We look for the biaxial strain in the (100) plane at which the volume per atom of Pb8TeSe7 (C2/m) reaches 29.1 Å³, within 0.1 Å³, and answer this with PBEsol calculations in GPAW 26.7.0. At present the workflow accepts just the settings -2, -1, 0, +1 and +2 %.

We start at -2 % and get 28.4 Å³. The current value is too low, and stretching a crystal usually gives it more volume. The next run therefore uses -1 % and returns 28.6 Å³. We keep the direction and extend the step to 0 %. The result is 28.9 Å³. A straight line through the last two runs reaches the target at about +0.7 %. The nearest available setting is +1 %, and it gives 29.1 Å³. This is within the tolerance, so the search ends.